This search covers 13 crystals that contain tantalum. The goal is a volume per atom of 23.6 Å³, within 0.2 Å³. Candidates are calculated one at a time with r2SCAN+D3(BJ) in VASP 6.6.1. For all candidates, the mean atomic mass is known in advance. It is listed below.

\begin{tabular}{lrr}
\hline
candidate & structure & mean atomic mass (u) \\
\hline
ZrTaSe4 & P2/m & 98.01 \\
ZrTaW2Se8 & Pmm2 & 105.97 \\
TaMo3S8 & P-6m2 & 60.44 \\
TaSnSe4 & P2/m & 102.59 \\
TaNbW2Se4S4 & Pm & 90.47 \\
TaMoS4 & C2/m & 67.52 \\
TaSnS4 & P-6m2 & 71.32 \\
TaWTe2S2 & Cm & 114.02 \\
HfTaTe2S2 & P2/m & 113.13 \\
ZrHf2TaSe8 & P2/m & 105.08 \\
ZrTaSe2S2 & Pm & 82.37 \\
TaGaSe2S2 & Pm & 78.79 \\
TaNbSe2S2 & P3m1 & 82.65 \\
\hline
\end{tabular}

Among crystals that contain tantalum, a higher mean atomic mass mostly goes with a larger volume per atom. This is known from earlier results. It guides the choice of candidates. The first calculation is for TaMo3S8. It gives 18.2 Å³. The result is below the target. The next candidate should have a higher mean atomic mass. We take ZrHf2TaSe8, whose mean atomic mass is 105.08 u. It gives 24.3 Å³. A linear estimate from the last two results points to a mean atomic mass near 99.96 u. The closest remaining candidate is ZrTaSe4 (98.01 u). The result is 23.5 Å³. This crystal meets the tolerance. The search ends after three runs.